The question was which of 8 crystals that contain indium comes to a band gap of 1.27 eV, within 0.10 eV. I calculated the band gap one candidate at a time with HSE06@PBE in GPAW. Before these calculations, the structures were relaxed with r2SCAN. The mean atomic mass was known beforehand for all candidates, and I have listed it in the table below.

| candidate | structure | mean atomic mass (u) |
|---|---|---|
| InP | zinc blende | 72.90 |
| CsRb3Li2In2Cl12 | R3m | 52.91 |
| AlInAs2 | R3m | 72.91 |
| In2CdS4 | Aem2 | 67.18 |
| InAlN2 | Cm | 42.45 |
| AlGa2InO6 | R3 | 37.72 |
| Al2Ga3InN6 | P31m | 38.50 |
| Al2InAs3 | P3m1 | 65.59 |

The choice was guided by earlier results for crystals that contain indium, where those with a higher mean atomic mass mostly have a smaller band gap. The first candidate was InAlN2, with a band gap of 2.26 eV. That is too high, so next I took a crystal with a higher mean atomic mass: CsRb3Li2In2Cl12, whose mean atomic mass is 52.91 u. It gave 4.75 eV. Against expectation, the value for CsRb3Li2In2Cl12 drifted away from the target, a sign that the mean atomic mass is not all that matters. I went on searching. Being too high, the result pointed to a crystal with a higher mean atomic mass. That was AlInAs2, at 72.91 u, with a result of 1.21 eV. This is therefore the crystal the search was meant to find, reached after three runs.